Biaxial strain in the plane normal to [001] as a control on the volume per atom of MgO (rock salt)

Which biaxial strain in the plane normal to [001] gives MgO (rock salt) a volume per atom of 8.97 Å³, within 0.02 Å³? We answer this with PBEsol calculations in the unnamed code. The answer has to come from a fixed set of settings, because runs are possible only at -3, -2.5, -1.5, -1, -0.5, 0, +0.5, +1, +2, +2.5 and +3 %.

A first calculation at 0 % gives 9.35 Å³. The value so far is too high. Since stretching a crystal usually gives it more volume, we move to -1 %, which gives 9.23 Å³. If we draw a straight line through the last two results, it hits the target near -3.17 %. At -3 %, the nearest setting, we obtain 8.98 Å³. The result matches 8.97 Å³ within the tolerance, which ends the search.